**Picking a crystal with a given ionisation energy from films with (11-20) faces that contain selenium**

Which of these 12 films with (11-20) faces that contain selenium reaches an ionisation energy of 6.07 eV (within 0.05 eV)? We check one candidate after another with PBEsol calculations in GPAW. Here is the mean nearest-neighbour distance of each candidate, taken from earlier calculations.

```
candidate        crystal structure                    film  mean nearest-neighbour distance (Å)
MnZnSe2(11-20)                P3m1                   4.0 Å                                 2.39
ZnHgSeS(11-20)                 R3m                   4.1 Å                                 2.34
Pb2TeSe(11-20)                R-3m                   8.9 Å                                 2.90
Sn3Te2Se(11-20)              P-3m1                   4.4 Å                                 2.83
CdHgTeSe(11-20)                R3m                   8.9 Å                                 2.65
MgHgSe2(11-20)                 R3m                   4.3 Å                                 2.53
TlBiTeSe(11-20)                R3m                   8.7 Å                                 2.85
ZnHgTeSe(11-20)               P3m1                   8.6 Å                                 2.50
MgZnSe2(11-20)                   –  8 Å, Se at the surface                                 2.43
Hg2TeSe(11-20)                 R3m                   6.7 Å                                 2.66
MgCdSe2(11-20)                R-3m                   7.9 Å                                 2.60
SnPbSe2(11-20)                R-3m                   4.3 Å                                 2.75
```

Earlier results for films with (11-20) faces that contain selenium show that those with a larger mean nearest-neighbour distance mostly have a lower ionisation energy. We use that to pick the next candidate.

The first candidate, MgHgSe2(11-20), gives 5.87 eV.

To bring the value up, we choose a crystal with a smaller mean nearest-neighbour distance, namely MgZnSe2(11-20) (2.43 Å). The result is 6.06 eV.

This is close enough to the target of 6.07 eV, so the search ends with this crystal after two runs.